For Sn3Pb4Se2S5 (R3m), we search for the biaxial strain in the (0001) plane that gives a mean nearest-neighbour distance of 2.966 Å, with a tolerance of 0.002 Å. The calculations use PBE in VASP 6.6.1. The available settings are -3, -2, -1 and 0 %. Nothing in between can be computed.

The first run, at 0 %, gives 2.979 Å. The result so far is too high. Since stretching a crystal usually moves its atoms apart, the next run uses -1 %, which gives 2.967 Å. We stop at -1 %, where the value of 2.967 Å meets the target. In total we made two runs.